### Tuning the lattice parameter a of LaLuAl2O6 (P4/mmm) by pressure

The aim is to find the pressure at which LaLuAl2O6 (P4/mmm) has a lattice parameter a of 5.231 Å to within 0.002 Å. Each run is a PET-OMAD-S+D3(BJ) calculation in UPET. Calculations are available only at 0, 2, 4 and 6 GPa.

The first run, at 6 GPa, gives 5.202 Å. The search moves to 4 GPa, because the value is too low and pressure usually shortens the lattice parameters. The result there is 5.217 Å.

A straight line through the last two runs reaches the target at about 2.1 GPa. The nearest available setting is 2 GPa, which gives 5.232 Å. With the result this close to 5.231 Å, within the tolerance, no further runs are needed. The search took three runs.